The question is which of these 12 crystals of two elements has an effective electron mass of 0.126 mₑ, within 0.020 mₑ. The effective electron mass is calculated with LDA in CP2K, one candidate at a time. Here is the minimum direct gap of each candidate, taken from earlier calculations:

<table>
<tr><th>candidate</th><th>minimum direct gap (eV)</th></tr>
<tr><td>Y2O3 (P2_1/m)</td><td>2.62</td></tr>
<tr><td>ZnS (zinc blende)</td><td>2.06</td></tr>
<tr><td>MgTe2 (Pa-3)</td><td>0.92</td></tr>
<tr><td>Al4C3 (R-3m)</td><td>2.11</td></tr>
<tr><td>SiH (P-3m1)</td><td>2.11</td></tr>
<tr><td>Na2Se (antifluorite)</td><td>1.97</td></tr>
<tr><td>CdSe (wurtzite)</td><td>0.42</td></tr>
<tr><td>Al2O3 (R-3c)</td><td>6.39</td></tr>
<tr><td>GaN (zinc blende)</td><td>1.82</td></tr>
<tr><td>CaF2 (fluorite)</td><td>7.55</td></tr>
<tr><td>Si9C (I-4)</td><td>1.06</td></tr>
<tr><td>SiSn (wurtzite)</td><td>0.31</td></tr>
</table>

Among crystals of two elements, a larger minimum direct gap has mostly gone with a larger effective electron mass in earlier results, so the next candidate is chosen accordingly. The search begins with Al4C3, which gives 0.341 mₑ. The result is above the target, so I moved to a crystal with a smaller minimum direct gap, namely SiSn at 0.31 eV. It gives 0.121 mₑ. The value is acceptably close to 0.126 mₑ, which makes this crystal the answer.